# Selection of a crystal by band gap from crystals of space group R32

Among 10 crystals of space group R32, we search for one with a band gap of 1.29 eV, within 0.20 eV. Candidates are calculated one at a time with LDA in the unnamed code. The table lists the mean nearest-neighbour distance of the candidates, taken from earlier calculations.

| candidate | mean nearest-neighbour distance (Å) |
|---|---|
| BaHfAl2O6 | 1.971 |
| MgAl2SnO6 | 1.892 |
| MgHfAl2O6 | 1.887 |
| Ta2WN3 | 2.188 |
| SrSc2SnO6 | 2.015 |
| Ta2NbN3 | 2.198 |
| BaZrAl2O6 | 1.973 |
| Ta2VN3 | 2.140 |
| BaTiAl2O6 | 1.908 |
| MgZrAl2O6 | 1.889 |

The choice is guided by earlier results for crystals of space group R32: where the mean nearest-neighbour distance is larger, the band gap is mostly smaller. We start with BaTiAl2O6, which gives 1.59 eV. The value is above the target. A candidate with a larger mean nearest-neighbour distance, BaHfAl2O6 at 1.971 Å, gives 3.24 eV. BaHfAl2O6 takes the result further from the target, contrary to expectation from its mean nearest-neighbour distance. Other factors matter, and the search continues. To lower the result, Ta2VN3 is chosen for its larger mean nearest-neighbour distance of 2.140 Å. It gives 0.00 eV. To raise the result, SrSc2SnO6 is chosen for its smaller mean nearest-neighbour distance of 2.015 Å. It gives 1.41 eV. With the target of 1.29 eV met within tolerance, this crystal ends the search. In total, four runs were made.